Objective: identify which of 10 films with (110) faces has an electron affinity of 3.980 eV, within 0.070 eV. The electron affinity is calculated for one candidate at a time with r2SCAN in GPAW 26.7.0. The band gap of each candidate, known from earlier calculations, is listed below.

| candidate | crystal structure | film | band gap (eV) |
|---|---|---|---|
| Cd3TeSe2(110) | Cmc2_1 | 8.7 Å | 1.911 |
| AlN(110) | zinc blende | 9.3 Å | 3.153 |
| Cs2SnCl6(110) | Fm-3m | 14.6 Å | 3.176 |
| Cd3SeS2(110) | Cmc2_1 | 18.8 Å | 1.747 |
| Si2N2O(110) | Cmc2_1 | 18.9 Å | 4.396 |
| YAuSn(110) | half-Heusler | 4.7 Å | 0.422 |
| BaWO4(110) | I4_1/amd | 5.7 Å | 5.106 |
| InCuTe2(110) | I-42d | 6.7 Å | 0.635 |
| CdSnAs2(110) | I-42d | 8.6 Å | 0.880 |
| GaP(110) | zinc blende | 11.7 Å | 1.461 |

Among films with (110) faces, a larger band gap has mostly gone with a smaller electron affinity in earlier results. The next candidate is chosen on this basis.

Starting with GaP(110), the calculation yields an electron affinity of 4.142 eV. Above target. Selecting a larger band gap: Cd3TeSe2(110), band gap 1.911 eV, result 4.008 eV. The value lies within the tolerance around the target of 3.980 eV, so this crystal is the one sought.